The aim is to find the pressure at which ZrNbSi2 (Pmmm) has a mean nearest-neighbour distance of 2.6337 Å, within 0.0010 Å. The runs were made with PET-OMAD-S in UPET 0.3.1. The choice is limited to 0, 2.5, 5, 7.5 and 10 GPa, since these are the only settings at which runs can be made.

Starting at 0 GPa, the calculation gives 2.6546 Å. Here the value is too high, and pressure usually brings the atoms closer together. This points to 5 GPa as the next setting, which yields 2.6378 Å. The value moved toward the target without reaching it. Going further, to 7.5 GPa, gives 2.6307 Å. Neither of the adjacent settings 5 GPa and 7.5 GPa gives a result within the tolerance, although the target of 2.6337 Å lies between them. The nearer one is 7.5 GPa, with 2.6307 Å. If the result varied linearly between them, the target would be reached at about 6.4 GPa.

The runs described so far are gathered below, listed in the order in which they were performed.

```
pressure (GPa)  mean nearest-neighbour distance (Å)
0                                            2.6546
5                                            2.6378
7.5                                          2.6307
```